Among 11 crystals of four elements, a crystal is sought whose refractive index is 2.328, to within 0.030. For this purpose the refractive index is calculated candidate by candidate with LDA using VASP. The minimum direct gap of each candidate is known from earlier calculations and is listed in the table below.

```
candidate          minimum direct gap (eV)
BaCuSF (P4/nmm)                        1.4
SrZr2PbO6 (Pmm2)                       3.4
YAlGa2N4 (P2/m)                        1.4
CaZnSeS (P3m1)                         1.8
Zr2SnPbO6 (Pmm2)                       1.7
Sr2HfTiO6 (P4mm)                       2.6
ZrHf2TiO8 (P-42m)                      3.4
LuTaSi2O8 (I-4m2)                      3.7
Mg2SiGeO6 (R3)                         5.1
MgZnSn2O6 (R3)                         2.2
CaZnSi2O6 (C2/c)                       4.3
```

The selection makes use of the observation, from earlier results for crystals of four elements, that a larger minimum direct gap is mostly accompanied by a lower refractive index.

For the first candidate, Sr2HfTiO6, the calculation gives 2.239. Since the value falls short of the target, a candidate with a smaller minimum direct gap is chosen, namely MgZnSn2O6 (2.2 eV). The calculation yields 2.054. For MgZnSn2O6, the result departs from the target instead of approaching it. The minimum direct gap therefore cannot be the sole guide, and the search goes on. To raise the result, a crystal with a smaller minimum direct gap is required, and BaCuSF, with 1.4 eV, is selected. It gives 2.420. A straight line through the last two results places the target at a minimum direct gap of about 1.6 eV. Of the candidates left, Zr2SnPbO6 comes nearest, with 1.7 eV, and it gives 2.533. The calculation for Zr2SnPbO6 leads away from the target, contrary to the rule of thumb. Other factors besides the minimum direct gap must be involved, and the search is resumed. Since the value exceeds the target, a candidate with a larger minimum direct gap is chosen, namely CaZnSeS (1.8 eV). The calculation yields 2.326. The result lies within the tolerance of the target, so this is the crystal that was looked for, and the search is concluded after five runs.